**Finding a crystal with a chosen elastic constant C13 among crystals that contain mercury**

Using VASP with PBEsol, I determine which of 15 crystals that contain mercury has an elastic constant C13 of 30.51 GPa, to within 2.00 GPa, by calculating one candidate after another. From earlier calculations I already have the mean nearest-neighbour distance for every candidate:

| candidate | structure | mean nearest-neighbour distance (Å) |
|---|---|---|
| Cd5HgTe6 | P3m1 | 2.81 |
| Na2HgI4 | P-42m | 2.90 |
| HgPt | P4/mmm | 2.87 |
| MgHgSn2As4 | I-4 | 2.62 |
| HgCdTe2 | P-4m2 | 2.82 |
| ZnHg3Se2S2 | P3m1 | 2.51 |
| GaHgO2 | P6_3/mmc | 2.09 |
| Au2HgSiTe4 | I-42m | 2.64 |
| Cd3HgTe3S | R3m | 2.66 |
| Mg3Hg2S5 | I-4m2 | 2.48 |
| SrHg2 | P6/mmm | 3.07 |
| HgSnS2 | P3m1 | 2.78 |
| Zn2HgSe2S | I-4m2 | 2.43 |
| Cd2HgTe2S | P3m1 | 2.68 |
| Hg3SeS2 | P3m1 | 2.57 |

In earlier results for crystals that contain mercury, the ones with a larger mean nearest-neighbour distance have mostly shown a lower elastic constant C13. This guides which candidate I try next.

I begin with Au2HgSiTe4 and obtain an elastic constant C13 of 49.82 GPa.

The last value is too high. I continue with Cd5HgTe6, whose mean nearest-neighbour distance of 2.81 Å is larger, and get 27.67 GPa.

A straight line through the last two results puts the target at a mean nearest-neighbour distance of about 2.79 Å. Among the remaining candidates, HgSnS2 comes nearest (2.78 Å). It gives 4.44 GPa.

For HgSnS2, the value went the wrong way, contrary to the rule of thumb, so the mean nearest-neighbour distance does not decide everything. I go on. Since the result falls short of the target, I choose Cd3HgTe3S, with a smaller mean nearest-neighbour distance of 2.66 Å. It yields 29.65 GPa.

This crystal is the one I was looking for, so the search ends here.